Ionisation energy of films that contain tin: search for a target value

Among 11 films that contain tin, one with an ionisation energy of 7.2 eV, to within 0.1 eV, is sought. Each candidate is calculated in turn with LDA in CP2K 2026.2. Before these calculations, all structures had been relaxed with r2SCAN.

For each candidate, the band gap is known from earlier calculations:

| candidate | crystal structure | film | band gap (eV) |
|---|---|---|---|
| ZnSnO3(0001) | R-3 | 9.4 Å | 1.962 |
| Sn2Pb3Se4S(11-20) | R3m | 8.5 Å | 0.874 |
| SnSeS(110) | Imma | 10.6 Å | 0.477 |
| Si3GeSn2(100) | Imm2 | 4.1 Å, H-capped | 1.258 |
| Cs2SnCl6(111) | Fm-3m | 11.9 Å | 2.628 |
| Cs2SnBr6(111) | Fm-3m | 18.7 Å | 1.354 |
| GeSn5C4(11-20) | R3m | 7.5 Å | 0.439 |
| Cu2SnTe3(100) | Imm2 | 4.3 Å | 0.320 |
| Si3Sn(100) | P2/m | 11.4 Å, H-capped | 0.562 |
| MgSnAs2(110) | I-42d | 4.3 Å | 1.270 |
| Ge3Sn(10-10) | P-3m1 | 10.8 Å, H-capped | 0.285 |

Earlier data on films that contain tin show that the ionisation energy is mostly higher where the band gap is larger. This holds for films that contain tin and directs the search. The first candidate is MgSnAs2(110), with an ionisation energy of 5.6 eV. Since the value is below the target, ZnSnO3(0001) is chosen for its larger band gap of 1.962 eV. Its result is 7.2 eV. This is the crystal sought. The search took two runs.